This section asks which strain along [0001] under uniaxial stress gives SrCaO2 (R-3m) a uniaxial stress of 1.78 GPa, within 0.40 GPa. Each run is a PBE calculation in the unnamed plane-wave code. The calculations are limited to a fixed set of settings, namely -2.4, -1.2, +1.2 and +2.4 %.

We start at -2.4 %, which gives -3.65 GPa. It is well established that more stretching needs more tensile stress. With the current value too low, the sensible next choice is +1.2 %, and it yields 1.92 GPa.

This is close enough to the target of 1.78 GPa, within the tolerance, and the search ends after two runs. Interpolated between the runs, the exact target of 1.78 GPa falls at approximately +1.11 %.